This section determines the biaxial strain in the (0001) plane at which AlCuTe2 (P3m1) has a volume per atom of 26.699 Å³, within 0.050 Å³, using PET-OMAD-S in UPET. At present, runs can be set up at -3, -2, -1 and 0 % only.

At 0 %, the first run gives 27.115 Å³. Because stretching a crystal usually gives it more volume, a value that is too high calls for a move toward -1 %. The run there gives 26.718 Å³. Since the result falls within the tolerance of the target, the search ends.